**Searching crystals of space group Cmcm for a chosen heat capacity at 300 K**

Task: pick out, from 11 crystals of space group Cmcm, one with a heat capacity at 300 K of 25.62 J/(K·mol of atoms) (within 0.20 J/(K·mol of atoms)). The heat capacity at 300 K comes from PBEsol runs in VASP 6.6.1, one crystal per run. Each candidate's mean nearest-neighbour distance is already known from earlier work. Here they are.

| candidate | mean nearest-neighbour distance (Å) |
|---|---|
| TiSi2 | 2.486 |
| AlMoB | 2.149 |
| BaSn | 3.271 |
| YGe | 2.794 |
| LaPd | 3.004 |
| Ge | 2.454 |
| InBr | 2.989 |
| K2AuP | 2.834 |
| SrCaZnN2 | 2.069 |
| VInO4 | 1.780 |
| K2CuP | 2.762 |

Earlier work on crystals of space group Cmcm helps here. In those crystals, the heat capacity at 300 K mostly rises as the mean nearest-neighbour distance rises. So we pick candidates accordingly. Our first choice is TiSi2. The calculation gives 21.45 J/(K·mol of atoms). This is below the target. Next comes LaPd, whose mean nearest-neighbour distance is larger: 3.004 Å. It gives 25.49 J/(K·mol of atoms). That matches 25.62 J/(K·mol of atoms). The search ends after two runs.